## Finding a crystal with the required effective electron mass among crystals that contain lithium

Task: among 11 crystals that contain lithium, identify one whose effective electron mass is 0.261 mₑ to within 0.020 mₑ. The effective electron mass is obtained with LDA calculations in GPAW 26.7.0, one crystal at a time.

For reference, earlier calculations provide the minimum direct gap of every candidate:

| candidate | structure | minimum direct gap (eV) |
|---|---|---|
| LiAlTe2 | I-42d | 2.2 |
| BaLiBi | P6_3/mmc | 0.5 |
| LiScO2 | P4_12_12 | 4.3 |
| NaLi5Cl6 | C2/m | 6.2 |
| NaLi2Bi | Heusler | 0.8 |
| Li2Bi2Se3S | Imm2 | 0.6 |
| K2LiBiCl6 | P4/mmm | 1.3 |
| Li2NiH4 | I4/mmm | 0.8 |
| LiNbS2 | P6_3/mmc | 1.6 |
| LiHF2 | R-3m | 8.3 |
| SrLiAs | P-6m2 | 0.8 |

In earlier results for crystals that contain lithium, the minimum direct gap and effective electron mass mostly rise together, a larger minimum direct gap going with a larger effective electron mass. This shapes the choice. The calculation for LiScO2, taken first, gives 0.612 mₑ. Too high, so Li2Bi2Se3S is tried next, with its smaller minimum direct gap of 0.6 eV. Result: 0.090 mₑ. A linear estimate from the last two results gives a minimum direct gap of roughly 1.8 eV. The closest remaining candidate is LiNbS2, at 1.6 eV, which gives 0.502 mₑ. The result is too high, so a crystal with a smaller minimum direct gap comes next: NaLi2Bi, with a minimum direct gap of 0.8 eV. It gives 0.251 mₑ. We have found the crystal matching 0.261 mₑ, after four runs.